### Screening crystals of space group P-43m for a target maximum zone-centre phonon frequency without LO shift

We look for a crystal with a maximum zone-centre phonon frequency without LO shift of 315.4 cm⁻¹, within 20.0 cm⁻¹, among 12 crystals of space group P-43m. Each candidate is calculated separately with r2SCAN, using GPAW.

The bulk modulus of each candidate is already known from earlier calculations and is listed in the table below.

```
candidate,bulk modulus (GPa)
Si7Sn,86
SnC7,279
Ga3InAs4,71
Ge5C3,139
In4SbP3,61
Zn4TeSe3,61
Hg4TeSe3,47
Si3Ge5,81
SiGe7,75
Si3As4,66
Ge7C,86
Si5Ge3,87
```

Earlier results for crystals of space group P-43m show that those with a higher bulk modulus mostly have a higher maximum zone-centre phonon frequency without LO shift. This trend guides the choice of the next candidate. The first calculation, for Si5Ge3, yields a maximum zone-centre phonon frequency without LO shift of 473.2 cm⁻¹. The value is above the target. The next candidate therefore has a lower bulk modulus: Hg4TeSe3, at 47 GPa, gives 157.9 cm⁻¹. A straight line through the last two results puts the target at a bulk modulus of about 67 GPa. Of the candidates left, Si3As4 (66 GPa) comes nearest, and it gave 433.3 cm⁻¹. The result lies above the target, so the next choice is In4SbP3, with a lower bulk modulus of 61 GPa. This gives 302.6 cm⁻¹. This is the crystal the search was looking for, so no further candidates need to be checked.